Looking through crystals that contain germanium for a wanted Debye temperature

Using PBEsol in VASP 6.6.1, calculate the Debye temperature of 12 crystals that contain germanium one by one until one comes to 1025.78 K within 10.00 K.

Each candidate's mean atomic mass, known beforehand, is listed below.

```json
[
  {"candidate": "GeSe", "structure": "rock salt", "mean atomic mass (u)": 76},
  {"candidate": "BaSrHfGeO6", "structure": "F-43m", "mean atomic mass (u)": 57},
  {"candidate": "CaAg2GeO4", "structure": "I-42m", "mean atomic mass (u)": 49},
  {"candidate": "PbGeO3", "structure": "C2/m", "mean atomic mass (u)": 66},
  {"candidate": "Ta6SiGe", "structure": "Pm-3", "mean atomic mass (u)": 148},
  {"candidate": "Si7Ge", "structure": "P-43m", "mean atomic mass (u)": 34},
  {"candidate": "ZrTaGe2", "structure": "P4/mmm", "mean atomic mass (u)": 104},
  {"candidate": "LiCo2Ge", "structure": "Heusler", "mean atomic mass (u)": 49},
  {"candidate": "NbNiGe", "structure": "P6_3mc", "mean atomic mass (u)": 75},
  {"candidate": "Si9Ge", "structure": "Imm2", "mean atomic mass (u)": 33},
  {"candidate": "HfGeO4", "structure": "P2_1/c", "mean atomic mass (u)": 53},
  {"candidate": "Si3GeO8", "structure": "Cmmm", "mean atomic mass (u)": 24}
]
```

For crystals that contain germanium, a higher mean atomic mass has mostly gone with a lower Debye temperature in earlier results. This guides the choice here. Run 1: CaAg2GeO4, with a Debye temperature of 173.41 K. The value is too low, so the next pick has a lower mean atomic mass. Si9Ge, with 33 u, gives 577.80 K. Going to a lower mean atomic mass because the value is too low: Si3GeO8, mean atomic mass 24 u, result 1023.33 K. This is the crystal sought (target 1025.78 K). Search stopped after three runs.